Biaxial strain in the (0001) plane as a control parameter for the band gap of AlGaIn2O6 (P-6m2)

The target is a band gap of 2.60 eV for AlGaIn2O6 (P-6m2), with an accepted deviation of 0.01 eV. The required biaxial strain in the (0001) plane is found from a series of r2SCAN calculations in the unnamed plane-wave code. Calculations can be performed only at -1, 0, +1 and +2 %.

The first run is made at 0 % and gives 2.51 eV. The result is too low, and one run does not show which way the setting should be changed. A second run is therefore made at +2 %, giving 2.35 eV. The last two runs are joined by a straight line, which meets the target at roughly −1.1 %. A run at −1 %, the nearest available setting, yields 2.60 eV. The search therefore ends, the target of 2.60 eV having been reached within the tolerance after three runs.